We look for a crystal with a volume per atom of 21.203 Å³, give or take 0.500 Å³, among 11 crystals that contain lithium. Each candidate is calculated in turn with vdW-DF-cx in SIESTA. Below are the candidates together with their known mean atomic mass.

| candidate | mean atomic mass (u) |
|---|---|
| LiTlSO (P4/nmm) | 64.84 |
| LiCuBi (half-Heusler) | 93.16 |
| Li2ZnSnS4 (I-4) | 40.78 |
| LiMgAuSn (F-43m) | 86.73 |
| LiAuPd2 (Heusler) | 104.19 |
| LiNbO3 (R3c) | 29.57 |
| LiSbTe2 (P-3m1) | 95.97 |
| LiBiSe2 (R-3m) | 93.47 |
| Li2BiSbO6 (R3) | 44.06 |
| KLiNb2O6 (R3) | 32.78 |
| Li2TlSe2 (I4/mmm) | 75.24 |

Earlier results suggest a useful rule for crystals that contain lithium: those with a higher mean atomic mass mostly have a larger volume per atom. The search followed this rule. We start with LiTlSO, which gives 16.406 Å³. The result is below the target. We therefore pick LiMgAuSn, whose mean atomic mass is higher at 86.73 u, and obtain 18.606 Å³. The last result falls short, so we go to LiSbTe2, where the mean atomic mass is higher (95.97 u). The calculation gives 28.140 Å³. A linear estimate from the last two results gives a mean atomic mass of about 89.25 u. The closest remaining candidate is LiCuBi, at 93.16 u. It gives 20.997 Å³. Since this crystal meets the target, we stop here.